**Search for the biaxial strain in the (010) plane that sets the volume per atom of Li2HfMoO6 (C2)**

For Li2HfMoO6 (C2), the biaxial strain in the (010) plane is sought at which the volume per atom equals 12.265 Å³ to within 0.020 Å³. Each run uses PBE in VASP. Calculations are available only at -2.4, -1.6, -0.8 and 0 %.

A first calculation at 0 % gives 12.588 Å³. So far the value is too high. The next setting, −0.8 %, is chosen on the side indicated by the fact that stretching a crystal usually gives it more volume, and it gives 12.423 Å³.

A linear estimate from the last two runs places the target near −1.57 %. The closest setting that can be run is −1.6 %, and it gives 12.262 Å³. This run is within the tolerance, and the search concludes after three runs.